Exercise: at which biaxial strain in the (0001) plane does the strain normal to the plane of CaZnCdSb2 (P3m1) reach -1.55 %, within 0.20 %? Calculations with PBE in VASP 6.6.1 answer this. The available settings are limited to -2, -1, +1 and +2 %.

Run 1, at +1 %, gives -0.82 %. With the value too high and given that a crystal that is stretched in a plane usually gets thinner across it, the search moves to +2 %. Result: -1.55 %. The result meets the target -1.55 % within the tolerance, so no further run is needed.